The question is at which pressure the lattice parameter b of CoPd3Si2Ge2 (Pm) reaches 3.3948 Å, within 0.0040 Å. We answer it with r2SCAN calculations in VASP. Keep in mind that the calculations are available at 0, 3, 6 and 9 GPa and at no other settings.

We start at 3 GPa. This gives 3.3641 Å.

The current value is too low, and pressure usually shortens the lattice parameters. This points to 0 GPa as the next setting. The run gives 3.3922 Å.

Done after two runs: the setting 0 GPa gives 3.3922 Å, within tolerance.